Goal: the pressure that brings the mean nearest-neighbour distance of Sb2Te3 (R-3m) to 3.0175 Å, within 0.0030 Å. Each run is a calculation with PBE+D3(BJ) in VASP. Runs are possible only at the following settings: 0, 1.5, 3 and 6 GPa.

At 3 GPa the result is 2.9995 Å. The value so far is too low. Since pressure usually brings the atoms closer together, the next run moves to 1.5 GPa, which gives 3.0166 Å. This meets the target of 3.0175 Å within the tolerance, which ends the search.